This section describes a search for the pressure that brings the lattice parameter a of Mg3Zn2O5 (R-3m) to 2.9800 Å, with a tolerance of 0.0020 Å. All runs use LDA in CP2K 2026.2. Runs are restricted to the settings 0, 2, 4 and 8 GPa.

At 2 GPa, a value of 2.9690 Å is obtained in the first run.

Because pressure usually shortens the lattice parameters and the current value is too low, 0 GPa is chosen for the next run. It yields 2.9799 Å. This is within the tolerance around the target of 2.9800 Å, and the search is ended after two runs.